Screening films with (010) faces for a target ionisation energy

Aim: among 10 films with (010) faces, find one with an ionisation energy of 6.388 eV, within 0.060 eV. Candidates are calculated one by one with PBEsol in the unnamed plane-wave code. Mean nearest-neighbour distance of each candidate, from earlier calculations:

| candidate | crystal structure | film | mean nearest-neighbour distance (Å) |
|---|---|---|---|
| NbAlO4(010) | Pbcn | 5.6 Å | 1.799 |
| HgP4(010) | P2_1/c | 10.4 Å | 2.265 |
| Mg2Zn2CdTe5(010) | Imm2 | 6.7 Å | 2.676 |
| SrW2O6(010) | C2/m | 4.4 Å | 1.884 |
| Ag2SiTe3(010) | Cmc2_1 | 11.4 Å | 2.563 |
| RuAs2(010) | Pnnm | 15.4 Å | 2.409 |
| AlIn4Sb5(010) | Cm | 4.6 Å | 2.725 |
| AgSbSe(010) | Pnma | 4.3 Å | 2.528 |
| ZnSnAsP(010) | Cc | 4.1 Å | 2.382 |
| SrCaCd4Sb4(010) | C2/m | 9.4 Å | 2.904 |

Guide for the search: in films with (010) faces, earlier results pair a larger mean nearest-neighbour distance mostly with a lower ionisation energy.

Run 1: HgP4(010). Result 4.949 eV. A smaller mean nearest-neighbour distance should raise the result. Candidate NbAlO4(010) (1.799 Å) gives 7.452 eV. From a linear estimate the target lies at a mean nearest-neighbour distance of about 1.997 Å. SrW2O6(010), with 1.884 Å, comes nearest of those left and gives 6.376 eV. The target was 6.388 eV, and this crystal meets it. Search stopped after three runs.